The aim was to find the pressure at which ZnO (rock salt) attained a Young's modulus of 205.9 GPa within 2.0 GPa. Calculations were performed with PET-OMAD-S in UPET 0.3.1. Only the settings 0, 3, 6 and 12 GPa were available for the calculations.

The search began at 0 GPa, which gave 188.0 GPa. An extreme setting was used first, and its result was too low. This left settings on one side only. Of these, 6 GPa was calculated next, with a result of 215.7 GPa. Drawing a straight line through the last two points gave an estimate of about 3.9 GPa. The nearest available setting was 3 GPa, which gave 205.0 GPa. The result was accordingly accepted as matching the target of 205.9 GPa, and the search was stopped.